This section reports on a search for the biaxial strain in the (11-20) plane at which AlGaAsP (R3m) attains an in-plane stress of 1.5 GPa, with a tolerance of 0.2 GPa. All runs use PET-OMAD-S in UPET. The runs are restricted to -1, -0.5, +0.5 and +1 %, and no other settings are available.

The initial run was made at +0.5 % and produced 0.8 GPa. Because more stretching needs more tensile stress, a value that is too low indicates which side of the range to pursue. The run at +1 % was chosen on that basis and yields 1.5 GPa. The search is therefore complete: +1 % gives 1.5 GPa, which meets the target.